Determination of the pressure that gives Re2Mo2Se7S (P3m1) a prescribed mean nearest-neighbour distance

Calculations with rev-vdW-DF2 in Quantum ESPRESSO are used to find the pressure at which the mean nearest-neighbour distance of Re2Mo2Se7S (P3m1) comes to 2.495 Å, allowing a deviation of 0.001 Å. The available settings are restricted to 0, 2, 4 and 6 GPa, and no intermediate values can be computed.

Starting at 0 GPa, one obtains 2.512 Å.

The next run uses 2 GPa and gives 2.506 Å. This setting was chosen because the value so far was too high, and pressure usually brings the atoms closer together.

According to a straight line through the last two points, the target lies at about 5.7 GPa. Of the available settings, 6 GPa is nearest. It yields 2.495 Å.

This value lies within the tolerance, so no further runs are needed.